The task is to identify, from 11 crystals that contain selenium, a crystal whose density equals 6.44 g/cm³ within 0.10 g/cm³. I proceed candidate by candidate, calculating the density with PBE in CP2K 2026.2.

The table below gives the mean atomic mass of every candidate, which was known before the search began.

| candidate | structure | mean atomic mass (u) |
|---|---|---|
| SiSe2 | I-42d | 62.01 |
| Rb3NbSe4 | I-42m | 83.15 |
| MgCd2SnSe4 | Pmm2 | 85.46 |
| CaOsSe3 | I4/mcm | 93.44 |
| HgSnTeSe | Ima2 | 131.47 |
| PdPtSe2 | P-3m1 | 114.86 |
| SnSe2 | I-42d | 92.22 |
| Lu2CdSe4 | spinel | 111.18 |
| ScCuSeO | Pmm2 | 50.87 |
| SnBi2Se2S | Imm2 | 121.11 |
| ZrTiSe4 | Imma | 75.83 |

For crystals that contain selenium, previous results indicate that the density is mostly higher when the mean atomic mass is higher. This tells me which candidate to take next.

The first candidate is Rb3NbSe4, with a density of 2.91 g/cm³. Too low. The next choice is therefore HgSnTeSe, with a higher mean atomic mass of 131.47 u. Its result is 7.11 g/cm³. The straight line through the previous two points meets the target at a mean atomic mass near 123.76 u. I chose SnBi2Se2S, at 121.11 u, as the nearest remaining candidate and found 7.21 g/cm³. Contrary to expectation, SnBi2Se2S moves the result away from the target. The mean atomic mass is thus only a partial guide, but I keep to the search. As the value is too high, I went on to Lu2CdSe4, whose mean atomic mass of 111.18 u is lower. The calculation gives 6.49 g/cm³. I stop here, since this crystal meets the target of 6.44 g/cm³.